Which pressure gives TiNbMo4 (P2/m) the density I wanted

To find the pressure that brings the density of TiNbMo4 (P2/m) to 9.55 g/cm³ (within 0.01 g/cm³), I ran a series of PET-OMAD-S calculations in UPET 0.3.1. My runs are limited to 0, 1.5, 3 and 6 GPa, with nothing in between.

At 0 GPa the first calculation gives 9.29 g/cm³. The result so far is too low, and pressure raises the density. That points to 3 GPa, and the run there gave 9.42 g/cm³. The straight line through the last two results hits the target around 6.0 GPa. The closest setting is 6 GPa, and that gives 9.55 g/cm³. That meets the target within the tolerance, after three runs.